The aim here is to find the strain along [11-20] under uniaxial stress at which the volume per atom of Bi2S3 (R-3m) comes to 25.504 Å³, within 0.020 Å³. Each step is a PBE+D3(BJ) calculation run in GPAW. Calculations are available only at -2, -1, 0, +1 and +2 %, so the answer has to be one of these settings.

At +2 %, the starting point, the result is 25.570 Å³. With the value too high, the relevant fact is that stretching a crystal usually gives it more volume. Accordingly the next run uses +1 %, giving 25.495 Å³.

The result is therefore acceptable and no further runs are needed. For the record, interpolating between the runs gives about +1.12 % as the setting for exactly 25.504 Å³.